The aim is to find, among 13 crystals that contain tungsten, a crystal whose density of states near the Fermi level equals 0.586 states/eV per atom to within 0.030 states/eV per atom. Candidates are evaluated successively by LDA (VWN) calculations with FLEUR. Structural relaxation preceded the present calculations and was carried out with r2SCAN.

Known values of mean atomic mass for the candidates are given below.

<table>
<tr><th>candidate</th><th>structure</th><th>mean atomic mass (u)</th></tr>
<tr><td>Zr2W3N5</td><td>P-6m2</td><td>80</td></tr>
<tr><td>Hf2TaWC4</td><td>C2/m</td><td>96</td></tr>
<tr><td>Nb3AgPtW3</td><td>Pmmm</td><td>142</td></tr>
<tr><td>TaW3</td><td>Ama2</td><td>183</td></tr>
<tr><td>RuWO4</td><td>Cmmm</td><td>58</td></tr>
<tr><td>Hf2NbWC4</td><td>C2/m</td><td>85</td></tr>
<tr><td>TiTa2W</td><td>Heusler</td><td>148</td></tr>
<tr><td>Ta2WMoN4</td><td>P3m1</td><td>87</td></tr>
<tr><td>WMo3N4</td><td>P-3m1</td><td>66</td></tr>
<tr><td>PtIrWMo</td><td>Pmm2</td><td>167</td></tr>
<tr><td>ZrW3Si5</td><td>Cm</td><td>87</td></tr>
<tr><td>TiW3</td><td>Ama2</td><td>150</td></tr>
<tr><td>W4MoN5</td><td>P-6m2</td><td>90</td></tr>
</table>

Within crystals that contain tungsten, a higher mean atomic mass has mostly been found together with a higher density of states near the Fermi level in previous results, and this observation informs which candidate is examined next. For the first candidate, Ta2WMoN4, the calculation yields 0.308 states/eV per atom. With the result too low, Nb3AgPtW3 is selected for its higher mean atomic mass (142 u). Its calculated value is 1.000 states/eV per atom. From a straight line through the last two results, a mean atomic mass of about 109 u is expected to meet the target. The remaining candidate nearest to this is Hf2TaWC4, at 96 u, giving 0.318 states/eV per atom. Based on the results obtained so far and the rule guiding the search, the desired crystal would be expected to have a mean atomic mass between 96 u and 142 u. None of the remaining candidates falls within this interval, so the search concludes without a match after three runs. The closest result was that of Hf2TaWC4, at 0.318 states/eV per atom.